The goal is a lattice parameter c of 2.996 Å for FeB4 (Pnnm), within 0.007 Å, by adjusting the share of B replaced by C. The runs below were done with PET-OMat-S in UPET 0.3.1. Only the following settings can be run: 0, 3.12, 6.25 and 12.5 %.

The first run, at 0 %, gives 3.010 Å. At an end of the range, the first value was too high. There is nothing further out to try, so the search steps inward to 6.25 %, where the value is 2.970 Å. Fitting a straight line to the last two runs gives roughly 2.2 %. Taking the nearest available setting, 3.12 %, the result is 2.992 Å. That falls within the tolerance around the target, which ends the search.